We look for a minimum direct gap of 1.54 eV, within 0.05 eV, among 8 crystals of space group Imm2 that contain tellurium. Each candidate is calculated in turn with HSE06@PBE in GPAW. All structures used here come from an earlier relaxation with PBE. For every candidate the mean atomic mass is known in advance. It is given in the table below.

```
candidate   mean atomic mass (u)
InSbTeS2                      86
MgZn2TeS2                     58
MgCd4Te5                     111
Zn2BeTeS2                     55
SnPb2Te2Se                   145
Zn2HgTe3                     119
Pb3TeSeS                     143
SnPb4Te4Se                   154
```

The choice is guided by a trend seen earlier for crystals of space group Imm2 that contain tellurium. Those with a higher mean atomic mass mostly show a smaller minimum direct gap. Candidate 1 is Pb3TeSeS. The calculation gives 0.70 eV. Below the target. Next is MgCd4Te5, with a mean atomic mass of 111 u, which is lower. The calculation gives 1.57 eV. The result is within the tolerance. This is the crystal we were searching for.